It is asked at which pressure the Poisson's ratio of Li2Se (antifluorite) reaches 0.2477, within 0.0060. The question is answered by calculations with PBEsol in Quantum ESPRESSO. The settings open to calculation are restricted to 0, 1.5, 3 and 6 GPa.

The search is begun at 0 GPa, where 0.1963 is obtained. A value that is too low was obtained in the first run, which used the end point of the range of settings. The remaining settings all lie on one side of it, and 3 GPa is taken next. It gives 0.2371. The direction of the last step was correct, but its size was too small. At 6 GPa, further along, 0.2667 is obtained. The search ends without a setting that satisfies the tolerance. The target of 0.2477 is enclosed by the results for 3 GPa and 6 GPa, two neighbouring settings, and the smaller deviation is found at 3 GPa, where the value is 0.2371. Linear interpolation places the target at about 4.1 GPa.

A summary of every run described so far is provided below, with the runs listed in the order in which they were made.

```
pressure (GPa)  Poisson's ratio
0                        0.1963
3                        0.2371
6                        0.2667
```